To find where the band gap of InP (zinc blende) comes to 1.425 eV, within 0.050 eV, we vary the share of P replaced by As and calculate each setting with HSE06 in the unnamed plane-wave code. The structures come from an earlier relaxation with r2SCAN. Only the settings 0, 25, 50, 75 and 100 % are available for calculation.

At 100 %, the calculation returns 0.414 eV. The search starts at an extreme setting, and the value there is too low. That leaves only one direction to go. Setting 50 % comes next and yields 0.869 eV.

Still short of the target, we push on to 0 %, which returns 1.398 eV. That meets the target of 1.425 eV within the tolerance, so no further runs are needed.

The following table collects each calculation from the text, in the sequence in which it ran.

| share replaced (%) | band gap (eV) |
|---|---|
| 100 | 0.414 |
| 50 | 0.869 |
| 0 | 1.398 |